For NaNbO3 (R3c), we ask which strain along [0001] under uniaxial stress gives a band gap of 2.78 eV, with a tolerance of 0.01 eV, and answer it with vdW-DF2 runs in SIESTA. Runs can be performed at -1.5, -0.75, 0, +0.75 and +1.5 %, but not at any intermediate setting.

The first calculation, at 0 %, yields 2.73 eV. The result falls short of the target, and with one point the direction is unclear. At -0.75 % we obtain 2.71 eV. A straight line through the last two runs reaches the target at about +1.87 %. The nearest available setting, +1.5 %, gives 2.78 eV. This matches the target of 2.78 eV within the tolerance, so the search ends.